At which biaxial strain in its plane does the ionisation energy of HfSe2 (single layer) come to 5.849 eV, within 0.020 eV? Calculations with PBEsol in VASP are used to answer this. The available settings were limited to 0, +1, +2 and +4 %.

At 0 %, the first run yields 5.460 eV. With the first setting already at the limit of the range and its result too low, every remaining candidate lies on one side. Next in line is +2 %, with a result of 5.663 eV. Drawing a straight line through the last two results puts the target at about +3.8 %. Of the available settings, +4 % is nearest, and it gives 5.838 eV. With this value inside the tolerance, the search stops after three runs.